This search looks for the share of Al replaced by Ga that brings the lattice parameter a of AlH3 (Fd-3m) to 9.0351 Å, with a tolerance of 0.0100 Å, using r2SCAN calculations run in VASP. Only the settings 0, 25, 50, 75 and 100 % were available for the runs.

We begin at 0 %, which yields 8.9816 Å.
The starting setting was at one end of the range, and the value it produced is too low. This leaves only settings on one side to try. We therefore continue with 25 %, which yields 9.0406 Å.
The search is therefore complete after two runs.